**Worked exercise: setting the minimum direct gap of KNbCu2Se4 (Ama2) through the pressure**

The exercise asked at which pressure the minimum direct gap of KNbCu2Se4 (Ama2) reached 1.52 eV, within 0.01 eV. Calculations with SCAN in VASP 6.6.1 were used to answer it. Before these calculations, the crystal structures had been relaxed with PBE. The available settings were 0, 1, 2 and 4 GPa, and no calculations were made between or beyond them.

We began at 0 GPa and obtained 1.64 eV. With the first run at the end of the available range and its result too high, every remaining candidate lay on one side. We took 1 GPa next and obtained 1.60 eV. The direction was right, though the step was too small. A run at 4 GPa, further along, gave 1.52 eV. The value was within the tolerance of the target, which ended the search.